Determination of the strain along [100] under uniaxial stress that gives Ti3Co2NiSi3 (Amm2) a prescribed volume per atom

The question considered here is at which strain along [100] under uniaxial stress the volume per atom of Ti3Co2NiSi3 (Amm2) reaches 13.169 Å³, to within 0.010 Å³. It is answered by calculations with PET-OMat-S in UPET. The available settings are restricted to -3, -1.5, 0, +1.5 and +3 %, and no intermediate values can be computed.

A first calculation at 0 % yields 13.044 Å³.

The next run uses +1.5 % and gives 13.103 Å³. This setting was chosen because the value so far was too low, and stretching a crystal usually gives it more volume.

According to a straight line through the last two points, the target lies at about +3.2 %. Of the available settings, +3 % is nearest. It yields 13.171 Å³.

It agrees with the target of 13.169 Å³ within the tolerance, which concludes the search.

The following table gives all runs in the order in which they were made.

```
strain (%)  volume per atom (Å³)
0                         13.044
1.5                       13.103
3                         13.171
```